Candidates from 16 films with (010) faces are calculated one by one with LDA in GPAW until one has an ionisation energy of 6.40 eV within 0.10 eV.

From earlier calculations, the candidates have the following band gaps.

```json
[
  {"candidate": "HfSnS3(010)", "crystal structure": "Pnma", "film": "3.7 Å", "band gap (eV)": 1.93},
  {"candidate": "ZnCd2Te2S(010)", "crystal structure": "Imm2", "film": "8.6 Å", "band gap (eV)": 0.88},
  {"candidate": "BaSnS2(010)", "crystal structure": "P2_1/c", "film": "11.9 Å", "band gap (eV)": 1.68},
  {"candidate": "Ga3AsP2(010)", "crystal structure": "Imm2", "film": "17.5 Å", "band gap (eV)": 0.79},
  {"candidate": "Ge2Sb2Se5(010)", "crystal structure": "Cm", "film": "5.6 Å", "band gap (eV)": 0.85},
  {"candidate": "NbAlO4(010)", "crystal structure": "Cmmm", "film": "12.9 Å", "band gap (eV)": 1.53},
  {"candidate": "Sb4Te3Se3(010)", "crystal structure": "Cm", "film": "6.2 Å", "band gap (eV)": 0.28},
  {"candidate": "SrLiSb(010)", "crystal structure": "Pnma", "film": "4.7 Å", "band gap (eV)": 0.70},
  {"candidate": "AlInCu2O4(010)", "crystal structure": "C2/m", "film": "7.5 Å", "band gap (eV)": 0.34},
  {"candidate": "ZnCd2SeS2(010)", "crystal structure": "Cm", "film": "8.0 Å", "band gap (eV)": 1.66},
  {"candidate": "Al2In2As3P(010)", "crystal structure": "Cm", "film": "6.1 Å", "band gap (eV)": 0.38},
  {"candidate": "GaAlAs2(010)", "crystal structure": "Cm", "film": "4.0 Å", "band gap (eV)": 1.85},
  {"candidate": "Si4Ge3C(010)", "crystal structure": "Cm", "film": "3.7 Å", "band gap (eV)": 0.72},
  {"candidate": "ZnCdHgS3(010)", "crystal structure": "Imm2", "film": "7.9 Å", "band gap (eV)": 1.23},
  {"candidate": "Sc2AlIn3N6(010)", "crystal structure": "C2/m", "film": "14.3 Å", "band gap (eV)": 0.60},
  {"candidate": "SiO2(010)", "crystal structure": "Cc", "film": "12.8 Å", "band gap (eV)": 1.78}
]
```

Since earlier results for films with (010) faces show that a larger band gap mostly goes with a higher ionisation energy, the choice follows this trend.

First, Sc2AlIn3N6(010) is calculated, giving 4.26 eV.

The value falls short of the target, so GaAlAs2(010), with a larger band gap of 1.85 eV, comes next and gives 5.84 eV.

A larger band gap should raise the result, so HfSnS3(010) (1.93 eV) is calculated next, giving 6.40 eV.

It is thus the crystal sought, identified after three runs.